## Finding a crystal with a chosen electron affinity among films with (11-20) faces

Among 13 films with (11-20) faces, we search for one whose electron affinity is 2.9 eV within 0.1 eV. The candidates are calculated one by one with HSE06, using VASP. The crystal structures had been relaxed with PBEsol before these calculations. For each candidate, the band gap from earlier calculations is listed here.

<table>
<tr><th>candidate</th><th>crystal structure</th><th>film</th><th>band gap (eV)</th></tr>
<tr><td>MgZnHgTe3(11-20)</td><td>P3m1</td><td>11.2 Å</td><td>2.0</td></tr>
<tr><td>ZnHgSeS(11-20)</td><td>P3m1</td><td>8.0 Å</td><td>2.2</td></tr>
<tr><td>GaAlAs2(11-20)</td><td>P3m1</td><td>10.0 Å</td><td>2.0</td></tr>
<tr><td>AlGa2BAs4(11-20)</td><td>P3m1</td><td>9.6 Å</td><td>1.5</td></tr>
<tr><td>Al5Sb3P2(11-20)</td><td>–</td><td>11 Å, P at the surface</td><td>1.9</td></tr>
<tr><td>MgZn2CdS4(11-20)</td><td>R3m</td><td>9.8 Å</td><td>3.4</td></tr>
<tr><td>SrCeO3(11-20)</td><td>P3m1</td><td>5.7 Å</td><td>3.7</td></tr>
<tr><td>CdPbTe2(11-20)</td><td>R-3m</td><td>8.8 Å</td><td>1.1</td></tr>
<tr><td>CdHg2Se3(11-20)</td><td>P3m1</td><td>6.5 Å</td><td>1.7</td></tr>
<tr><td>Pb2SeS(11-20)</td><td>R-3m</td><td>4.3 Å</td><td>2.3</td></tr>
<tr><td>Al2BiAs(11-20)</td><td>P3m1</td><td>4.2 Å</td><td>2.2</td></tr>
<tr><td>Gd2O3(11-20)</td><td>–</td><td>7 Å, Gd at the surface</td><td>3.7</td></tr>
<tr><td>AlGaPN(11-20)</td><td>P3m1</td><td>5.3 Å</td><td>2.0</td></tr>
</table>

In films with (11-20) faces, as earlier results show, the electron affinity mostly decreases as the band gap becomes larger. This served as our guide in the search.

For Al2BiAs(11-20), the first candidate, the calculated electron affinity is 3.4 eV. Too high, so we move to a larger band gap. The candidate Pb2SeS(11-20) has 2.3 eV and gives 2.9 eV. This is the crystal we were looking for, so the search ends here.